Finding the pressure that gives HfTi4Se10 (P-3m1) a desired mean nearest-neighbour distance

We want to find the pressure at which HfTi4Se10 (P-3m1) has a mean nearest-neighbour distance of 2.5572 Å, to within 0.0020 Å, using PBE+D3(BJ) calculations in VASP 6.6.1. Calculations are available only at the following settings: 0, 1.5, 3, 4.5 and 6 GPa.

The first run, at 0 GPa, gives 2.5677 Å. With the result too high, we can rely on a simple physical fact: pressure usually brings the atoms closer together. The setting that this suggests next is 3 GPa, and it gives 2.5476 Å. Following a straight line through the previous two results leads to about 1.6 GPa, so the next run is at 1.5 GPa. It gives 2.5571 Å. That is close enough to the target of 2.5572 Å, and the search stops.

For reference, all of the runs discussed so far are collected in the following table in the order in which they were made.

```
pressure (GPa)  mean nearest-neighbour distance (Å)
0                                            2.5677
3                                            2.5476
1.5                                          2.5571
```